## Screening of crystals with the half-Heusler structure for Drude plasma energy

The aim is to find, among 11 crystals with the half-Heusler structure, one with a Drude plasma energy of 5.63 eV to within 0.09 eV. Candidates are calculated one after another using PBEsol in VASP.

Earlier calculations give the volume per atom of each candidate, as listed below.

<table>
<tr><th>candidate</th><th>volume per atom (Å³)</th></tr>
<tr><td>MnNiSb</td><td>16.4</td></tr>
<tr><td>NbRuSi</td><td>16.7</td></tr>
<tr><td>MgAuSn</td><td>22.0</td></tr>
<tr><td>MnPdSb</td><td>19.1</td></tr>
<tr><td>MnPtSb</td><td>19.3</td></tr>
<tr><td>TiFeSb</td><td>16.9</td></tr>
<tr><td>NiMoSi</td><td>14.2</td></tr>
<tr><td>MgNiBi</td><td>19.7</td></tr>
<tr><td>TiVSi</td><td>17.4</td></tr>
<tr><td>LuCdSn</td><td>25.6</td></tr>
<tr><td>AlCoCu</td><td>13.6</td></tr>
</table>

For crystals with the half-Heusler structure, earlier results indicate that the Drude plasma energy is mostly higher where the volume per atom is larger. This trend guides the choice.

For the first candidate, MnPtSb, the Drude plasma energy comes out as 4.78 eV.

This is too low, so a crystal with a larger volume per atom comes next: MgAuSn, whose volume per atom is 22.0 Å³. It gives 6.62 eV.

From a straight line through the two latest points, a volume per atom of about 20.5 Å³ is expected to meet the target. Next comes MgNiBi, whose volume per atom of 19.7 Å³ is the closest available, with a result of 5.64 eV.

The result matches the target of 5.63 eV within the tolerance, so this is the crystal that was looked for.